The question is at which pressure the volume per atom of Co2PdRuSi8 (P4/mmm) comes to 13.798 Å³, within 0.030 Å³. The runs use PET-OMAD-S in UPET. Only the settings 0, 2, 4 and 8 GPa can be computed.

Run 1 is at 2 GPa. It gives 13.621 Å³. Result so far: too low. From physics, pressure lowers the volume per atom. The search therefore continues with 0 GPa, which gives 13.783 Å³. The result is close enough to the target. No further run is needed.